Calculations with MACE-MPA-0+D3(BJ) in MACE were used to determine at which share of Ga replaced by Al the formation energy of CaGa4O7 (C2/c) comes to −3.112 eV/atom, within 0.050 eV/atom. Runs are available at 0, 25, 50, 87.5 and 100 % and at no other settings, which means the setting in question can only be one of these.

Starting at 50 %, the calculation gives −2.777 eV/atom. Being too high, this value calls for a second run to settle the direction, made at 100 % and giving −3.255 eV/atom.

From a straight line through the last two runs, the target should be reached at about 85 %. The next run is therefore made at 87.5 %, the nearest setting available, and gives −3.136 eV/atom. This lies within the tolerance, so the search ends here after three runs.

Each run mentioned above appears in the table that follows, listed in the sequence in which it was made.

```
share replaced (%)	formation energy (eV/atom)
50	-2.777
100	-3.255
87.5	-3.136
```